Of 13 crystals with the zinc-blende structure, the one whose Fermi velocity equals 7.9 ×10⁵ m/s to within 0.3 ×10⁵ m/s is to be identified. Calculations are done singly, with PBEsol using VASP 6.6.1.

The candidates and their known values of the mean atomic mass are listed below.

```
candidate  mean atomic mass (u)
VN                           32
AgSe                         93
IrSi                        110
CrGe                         62
ZrAs                         83
NiS                          45
HfN                          96
LiO                          11
AsTe                        101
PtSb                        158
ZrS                          62
ZnN                          40
MoP                          63
```

The choice is guided by a trend seen in earlier results for crystals with the zinc-blende structure: where the mean atomic mass is higher, the Fermi velocity is mostly higher as well.

1. First, AgSe was calculated, giving 5.3 ×10⁵ m/s.
2. Too low. Following the rule of thumb, PtSb was chosen next for its higher mean atomic mass of 158 u, and it gave 8.1 ×10⁵ m/s.

The result matches the target of 7.9 ×10⁵ m/s, so this is the crystal that was looked for. The search took two runs.